PBE+D3(BJ) calculations with GPAW locate the biaxial strain in the (0001) plane giving WMo3Se5S3 (P3m1) a mean nearest-neighbour distance of 2.4453 Å (tolerance 0.0010 Å). Calculations are available only at -3.6, -2.4, -1.2 and 0 %.

A first calculation at 0 % yields 2.4663 Å. The current value is too high, and stretching a crystal usually moves its atoms apart. The search therefore moves to -2.4 %, with 2.4516 Å. A straight line through the last two runs reaches the target at about -3.4 %. The nearest available setting, -3.6 %, gives 2.4451 Å. This meets the target of 2.4453 Å within tolerance, ending the search after three runs.